# Which of the crystals that contain selenium has the wanted effective hole mass

Goal: an effective hole mass of 0.19 mₑ, within 0.02 mₑ. Candidates: 9 crystals that contain selenium. Method: PBE+D3 in GPAW, one candidate per run.

We already have the band gap of each candidate from earlier calculations. They are listed below.

| candidate | band gap (eV) |
|---|---|
| In4Se3S (P3m1) | 0.36 |
| SnSeS (P3m1) | 0.87 |
| GaSe (R3m) | 0.72 |
| Zn3CdTe2Se2 (Cmm2) | 0.79 |
| Li2Se (antifluorite) | 2.93 |
| In2SeS (P6_3mc) | 0.53 |
| GaInSeS (R3m) | 0.71 |
| Zn3CdSe2S2 (P3m1) | 0.81 |
| Zn4Te2SeS (P-42m) | 1.00 |

Among crystals that contain selenium, earlier results link band gap and effective hole mass. A larger band gap mostly means a larger effective hole mass. We pick candidates on that basis.

First candidate: SnSeS. Result: 0.66 mₑ.

The result is above the target. We pick a crystal with a smaller band gap. This is In4Se3S, at 0.36 eV. It gives 0.14 mₑ.

Linear estimate for the band gap: about 0.41 eV. Nearest remaining candidate: In2SeS, with 0.53 eV. Result: 0.20 mₑ.

The result meets 0.19 mₑ. This is the crystal we sought, found after three runs.